Search over pressure for a prescribed volume per atom of Al4NiRhMo2 (R-3m)

We sought the pressure at which the volume per atom of Al4NiRhMo2 (R-3m) reaches 14.13 Å³, within 0.04 Å³, using PBE calculations in VASP. Runs are available at 0, 4, 8 and 12 GPa and at no other settings.

We began at 12 GPa, which yields 13.25 Å³. The current value is too low. As pressure lowers the volume per atom, the appropriate next setting is 4 GPa, and this yields 13.80 Å³. From the last two runs, a linear estimate puts the target at approximately -0.8 GPa. At 0 GPa, the closest available setting, the value is 14.12 Å³. This lies within the tolerance, and the search ends here.